I want to find, among 10 crystals that contain indium, one with a band gap of 0.81 eV, within 0.06 eV. I compute the candidates one after another with r2SCAN+D3(BJ)-ATM in the unnamed plane-wave code. Known beforehand is the mean atomic mass of each candidate, as listed here:

```
candidate,structure,mean atomic mass (u)
Al5InN6,P31m,28
InP,wurtzite,73
Ga2InP3,P6_3mc,58
Ga3InTeSeS2,P3m1,74
ScAlIn2N4,Pmmm,45
In4AsP3,P3m1,78
AlGaIn2AsP3,Cm,62
InAgTeO,P3m1,92
Sc4InN5,C2/m,36
Al2InBAs4,R3m,60
```

For crystals that contain indium, earlier results show the mean atomic mass and the band gap mostly moving in opposite directions: a higher mean atomic mass, a smaller band gap. I choose the candidates with this in mind.

Run 1: Ga3InTeSeS2, with a band gap of 1.02 eV. Since the result exceeds the target, I choose In4AsP3, with a higher mean atomic mass of 78 u. It yields 0.81 eV. The result is close enough to 0.81 eV, so this crystal is my answer.